For HfMoO5 (I4mm), the pressure is varied until the lattice parameter c is within 0.0300 Å of 9.5220 Å. The runs use PET-OMat-S in UPET. Results can be obtained for 0, 2.5, 5 and 7.5 GPa, and for no setting in between or beyond.

Starting at 5 GPa, the result is 9.2942 Å. The next run uses 0 GPa and gives 9.6142 Å. It was chosen because the value so far is too low and pressure usually shortens the lattice parameters. From a straight line through the two latest points, the target lies at about 1.4 GPa. At 2.5 GPa, the nearest setting, the result is 9.4617 Å. The results for 0 GPa and 2.5 GPa enclose 9.5220 Å, yet both fall outside the tolerance, and these two settings are neighbours. The best available result is therefore 9.4617 Å, from 2.5 GPa. On a straight line between the two, the target is reached at about 1.5 GPa.

For reference, all runs are tabulated below in the order of execution.

```
pressure (GPa)   c (Å)
5               9.2942
0               9.6142
2.5             9.4617
```